Finding the pressure that gives LiZrPt2 (Heusler) a chosen density

This search asks which pressure gives LiZrPt2 (Heusler) a density of 13.243 g/cm³, with a tolerance of 0.020 g/cm³. The answer comes from a series of calculations with PET-OMAD-S in UPET. Only 0, 2, 4 and 6 GPa are available as settings for the runs, and any answer must be chosen from among them.

Our first calculation, at 0 GPa, yields 12.775 g/cm³. Since the result so far is too low and since pressure raises the density, the sensible next step is 2 GPa. Running it gives 12.940 g/cm³.

Using a straight line through the last two points, we estimate that the target lies at about 5.7 GPa. The run at 6 GPa, the nearest available setting, yields 13.250 g/cm³. The result lies within the tolerance, which means the search is finished. Reaching 13.243 g/cm³ took three runs.